Our question is this: which strain along [001] under uniaxial stress brings the mean nearest-neighbour distance of ZrTiPb2O6 (I4mm) to 2.0374 Å, to within 0.0005 Å? To find out, we run calculations with PET-MAD-S 1.6+D3(BJ) in UPET 0.3.1. For this question, the runs are limited to 0, +0.8, +1.6 and +2.4 %. Other settings cannot be computed here.

The first run, at +0.8 %, gives 2.0432 Å.

Since the value is too high and we do not yet know which way to go, we add a run at +2.4 %, which gives 2.0374 Å.

Good, that lies within the tolerance of the target value. The search ends here.